Sb2S3 (single layer): solving for the strain along a shortest lattice vector under uniaxial stress at a wanted mean nearest-neighbour distance

Question: at what strain along a shortest lattice vector under uniaxial stress does the mean nearest-neighbour distance of Sb2S3 (single layer) reach 2.6901 Å, within 0.0010 Å? I answered this with PET-MAD-S 1.6 calculations in UPET. There are no runs outside 0, +1.2, +2.4 and +4.8 %, so intermediate settings cannot be checked.

At 0 % the result is 2.7104 Å. Result of the first run is too high, and it was taken at the outermost setting. The search therefore continues on the only side left, with +2.4 %, giving 2.6983 Å. Fitting a line through the last two results puts the target near +4.0 %. I ran the nearest setting, +4.8 %: 2.6896 Å. The target was 2.6901 Å, and this result is within the tolerance, which ends the search.